## Determination of the biaxial strain in the (0001) plane at which WSe2 (P6_3/mmc) attains a given density

Calculations with GFN1-xTB in tblite are used to determine the biaxial strain in the (0001) plane at which the density of WSe2 (P6_3/mmc) equals 9.536 g/cm³, within 0.040 g/cm³. Only a limited set of settings is available for the calculations, namely 0, +1.5, +3 and +4.5 %.

The first run, at +1.5 %, gives 9.784 g/cm³. The next setting is fixed by the observation that stretching a crystal usually lowers its density. As the present value is too high, the run is made at +4.5 %. It gives 9.316 g/cm³. Drawing a straight line through the two most recent results places the target at about +3.1 %. The calculation is carried out at +3 %, the setting closest to this, giving 9.543 g/cm³. The value of 9.543 g/cm³ at +3 % is close enough to 9.536 g/cm³, so no further runs are required.